At which strain along [001] under uniaxial stress does the transverse strain of CrO3 (Ama2) reach -0.20 %, to within 0.04 %? We answer this with PBE+D3(BJ) calculations in VASP. Runs are possible only at the following settings: -1.5, -0.75, +0.75 and +1.5 %.

Starting at -1.5 %, we get 0.40 %. The value so far is too high. Since a crystal that is stretched in one direction usually shrinks across it, the next run uses +0.75 %, which gives -0.20 %. This is within the tolerance, so the search ends here.